Calculations with PET-OMat-S in UPET 0.3.1 serve to determine the share of Co replaced by Pt at which Ti3Co3Si2Ge (P-62m) reaches a longitudinal speed of sound of 6.045 km/s, within 0.090 km/s. Calculations can be carried out only at the following settings: 0, 33.3, 66.7 and 100 %.

The first run, at 100 %, gives 5.009 km/s.

Because the opening run used the extreme setting and fell short of the target, the remaining options all lie on one side of it. Next in line is 33.3 %, with a result of 6.029 km/s. Here the result falls within the tolerance, which concludes the search.